Selection of a crystal with a given effective hole mass from crystals that contain zinc

An effective hole mass of 1.18 mₑ, to within 0.04 mₑ, is sought among 9 crystals that contain zinc. One candidate at a time is calculated with WC in SIESTA 5.4.2.

Values of the minimum direct gap are available for all candidates from earlier calculations. They are set out in the following table.

| candidate | minimum direct gap (eV) |
|---|---|
| Zn3CdHgS5 (R3m) | 0.820 |
| Ba2ZnB2O6 (R-3m) | 3.731 |
| Zn7Te5SeS (Cm) | 1.125 |
| Zn5Se4S (I-4m2) | 1.434 |
| Zn8Se3S5 (P3m1) | 1.563 |
| MgZnSe2 (Pmn2_1) | 1.887 |
| ZnSiN2 (Pna2_1) | 3.805 |
| ZnPbSeS (P3m1) | 0.943 |
| Mg3ZnSe4 (P3m1) | 2.001 |

Earlier results for crystals that contain zinc show that a larger minimum direct gap mostly goes with a larger effective hole mass. This is used to guide the choice of candidates.

The search is begun with ZnPbSeS, for which 0.72 mₑ is obtained. Since the result is too low, a larger minimum direct gap is required. The candidate Mg3ZnSe4 (2.001 eV) gives 0.45 mₑ. For Mg3ZnSe4, the rule of thumb fails, as the result departs from the target. Other factors besides the minimum direct gap must play a part, and the search proceeds. Since the result is too low, a larger minimum direct gap is required. The candidate ZnSiN2 (3.805 eV) gives 1.20 mₑ. The crystal looked for is thus identified, its result matching the target of 1.18 mₑ.